### Screening crystals that contain indium for a chosen band gap

Which of 10 crystals that contain indium has a band gap of 0.93 eV, within 0.07 eV? I calculated the band gap with PBE+D3 in GPAW 26.7.0, one candidate at a time. Before the calculations, the crystal structures had been relaxed with LDA. I already had the mean atomic mass for each candidate, as given below.

```
candidate,structure,mean atomic mass (u)
In4Sb2AsP,Aem2,101.09
InCuSeS,I2_12_12_1,72.35
GaIn2P3,Cc,65.38
Li2In2Se3S,C2,64.06
InTlSe2,I4/mcm,119.29
In2Au2Se3S,C2,111.57
Al2InAsN2,I-4m2,45.29
InAgAsI,R3m,106.13
AlGaIn2O6,Cm,42.23
In4Sb2AsP,I-4,101.09
```

For crystals that contain indium, earlier results indicate that a higher mean atomic mass mostly goes with a smaller value of band gap, and I chose the candidates with this in mind.

For the first candidate, Li2In2Se3S, the band gap is 1.85 eV. Since the result is too high, the next candidate has a higher mean atomic mass. I chose In4Sb2AsP (Aem2) (101.09 u), which gives 0.00 eV. That is too low, so I turned next to a crystal with a lower mean atomic mass: GaIn2P3 (Cc), whose mean atomic mass is 65.38 u. It gives 1.17 eV. The linear estimate from the last two results is a mean atomic mass of about 72.71 u. Among the remaining crystals, InCuSeS with 72.35 u is nearest, and its result is 0.00 eV. After four runs, the search ends without a match. From the results so far and the rule that guided the search, I expected the wanted crystal to have a mean atomic mass between 65.38 u and 72.35 u, but none of the untried candidates falls in that range. The closest result was that of GaIn2P3 (Cc), at 1.17 eV.